Targeting a prescribed band gap of CaMgF4 (Cmc2_1) via the pressure

For CaMgF4 (Cmc2_1), the pressure required for a band gap of 7.074 eV within 0.040 eV is located by successive PBE runs in GPAW 26.7.0 with local orbitals. Calculations are available only at the following settings: 0, 4, 8 and 16 GPa.

Starting at 0 GPa, the calculation returns 6.601 eV.

An extreme setting was tried first. Its result was too low, which leaves only the settings on one side of it. Of these, 4 GPa is run next and gives 6.868 eV.

The linear estimate is 7.1 GPa. The nearest setting, 8 GPa, is calculated next and gives 7.069 eV.

The target of 7.074 eV is thus reached within tolerance after three runs.